Crystals that contain selenium and their densities of states near the Fermi level: finding the one we needed

We had 9 crystals that contain selenium and wanted one with a density of states near the Fermi level of 0.52 states/eV per atom, give or take 0.01 states/eV per atom. Each candidate took its own AM05 calculation in Elk, one after the other. Before any of this, the crystal structures had been relaxed with r2SCAN. We already had the mean atomic mass for each candidate, as the table below shows.

```
candidate         structure  mean atomic mass (u)
CdSe              NiAs type                    96
AgAu3Se2               R-3m                   143
CdSnTeSe             P4/mmm                   109
Sr2PdSe3               Immm                    86
Ag4TeSe5               I4/m                    95
CdSe              rock salt                    96
Cu4TeSe5               I4/m                    78
CsNbSe3    cubic perovskite                    93
Au4TeSe5               I4/m                   131
```

Earlier work on crystals that contain selenium had shown that a higher mean atomic mass mostly meant a lower density of states near the Fermi level, so we chose accordingly.

We picked CdSe (NiAs type) to start with, and it came out at 0.06 states/eV per atom. That was too low, so the next crystal had a lower mean atomic mass. It was Sr2PdSe3, with 86 u, and it gave 0.52 states/eV per atom. So this was the crystal we had been looking for.